This section finds the thickness of a film with (010) faces that gives Li2O (Pnma) an electron affinity of 1.111 eV. The tolerance is 0.006 eV. r2SCAN+rVV10 calculations in VASP are used. The geometries used here come from a prior HSE06 relaxation. The available settings are 4.6, 6.2, 7.7 and 9.3 Å. No other settings can be run.

At 4.6 Å, the first run gives 1.210 eV. The starting setting was at the edge of the range, and its value is too high. So the search can only move one way. Next is 6.2 Å, with a result of 1.141 eV. The direction was right, the step too short. We continue to 7.7 Å and get 1.112 eV. That is close enough to 1.111 eV. No further runs are needed.